Task: among 16 crystals that contain hafnium, find one with a formation energy of -0.5245 eV/atom, within 0.1000 eV/atom. Each candidate is calculated in turn with PBEsol in CP2K.

We already have the volume per atom of each candidate from earlier calculations. They are listed below.

```
candidate,structure,volume per atom (Å³)
Zr2Hf3SnO2,C2,17.60
ZrHf2Pb3O9,Amm2,14.25
Hf2SiGeO8,I-4m2,11.15
LiHf2,I4/mmm,20.82
Hf2NbN,Cmmm,16.06
HfAu2Sn,Heusler,19.66
HfSiO4,I4_1md,10.13
HfVSi4,Amm2,14.42
HfTa2NbMo4,P4/mmm,16.61
HfGa2MoO8,Cm,12.70
Zr3HfS8,Cmmm,19.65
HfTaAl4,F-43m,16.31
HfTiSe4,Pc,22.10
CaHfTe3,Pnma,30.16
Hf2Ag,I4/mmm,20.01
HfPt2Sn,Heusler,18.14
```

We choose by volume per atom. For crystals that contain hafnium, a larger volume per atom has mostly gone with a higher formation energy. The calculation for HfTa2NbMo4 comes first. It gives a formation energy of -0.1374 eV/atom. That is too high. So a crystal with a smaller volume per atom is next: HfVSi4, with 14.42 Å³. It gives -0.4956 eV/atom. This crystal matches the target. The search ends.